Among 11 crystals of three elements, we want one whose minimum direct gap comes to 0.51 eV, within 0.07 eV. The calculations use PBEsol in VASP, one candidate at a time.

Earlier calculations give us the formation energy of every candidate, listed here:

| candidate | structure | formation energy (eV/atom) |
|---|---|---|
| Al5As4P | R3m | −0.46 |
| CsAlSe2 | Fd-3m | −0.82 |
| AlBAs2 | P3m1 | 0.02 |
| Pb5Se4S | R-3m | −0.54 |
| ScIn3C3 | P6_3/mmc | 0.53 |
| W3SeO12 | Pmm2 | −1.68 |
| Zn3P2O8 | P2_1/c | −2.00 |
| Be2HgS3 | P3m1 | −0.66 |
| Ti2Sb2O7 | Fd-3m | −2.24 |
| NbAsS4 | I-4 | −0.33 |
| Zn2CdTe3 | P6_3mc | −0.37 |

We can use a trend seen in earlier results for crystals of three elements. Those with a higher formation energy mostly have a smaller minimum direct gap, which tells us where to look. Our first candidate, Zn2CdTe3, gives 0.84 eV. The value is above the target. We move to a higher formation energy and pick AlBAs2, with 0.02 eV/atom, which gives 0.17 eV. With a straight line through the last two results, the target should be at a formation energy of about −0.18 eV/atom. Nearest to that among the rest is NbAsS4, at −0.33 eV/atom, which gives 0.49 eV. This crystal matches the target of 0.51 eV, so we are done after three runs.